Which of 11 crystals that contain zinc has a minimum direct gap of 2.64 eV, within 0.20 eV? We calculate the minimum direct gap of one candidate at a time with GLLB-SC in GPAW 26.7.0. The structures come from an earlier relaxation with PBEsol. We already know the mean atomic mass for all candidates. Here are the values.

```
candidate          mean atomic mass (u)
ZnCl2 (I-42d)                     45.43
ZnCd2F6 (Immm)                    44.91
ZnCdTeSe (R3m)                    96.09
ZnPb5SeS5 (P2)                   111.72
ZnCd3Te4 (Cm)                    114.13
MgZnO2 (Pmmn)                     30.42
LiNbZnO4 (P4_122)                 32.75
ZnGa2Se4 (I-4)                    74.39
ZnCd2Se3 (P3m1)                   87.85
ZnSiN2 (Pna2_1)                   30.37
ZnCd7S8 (P3m1)                    69.30
```

For crystals that contain zinc, earlier results link the two properties in opposite directions: where the mean atomic mass is higher, the minimum direct gap is mostly smaller. That pattern steers the search.

We begin with ZnCdTeSe, which gives 1.48 eV.

The result falls short. The next candidate, ZnGa2Se4, has a lower mean atomic mass of 74.39 u and yields 2.60 eV.

After two runs, ZnGa2Se4 delivers 2.60 eV and meets the target.